# Finding the pressure that gives H2C4SN (P2_1/c) the wanted density

I want to know at what pressure the density of H2C4SN (P2_1/c) comes to 1.92 g/cm³, within 0.02 g/cm³, and I determine this from r2SCAN+D3(BJ) calculations run in the unnamed code. Runs are available only at 0, 2, 4 and 6 GPa.

The first run, at 0 GPa, gives 1.74 g/cm³. Status: the value is too low. From physics, pressure raises the density. I therefore ran 2 GPa next, which returned 1.93 g/cm³. That is within tolerance, so I stopped there.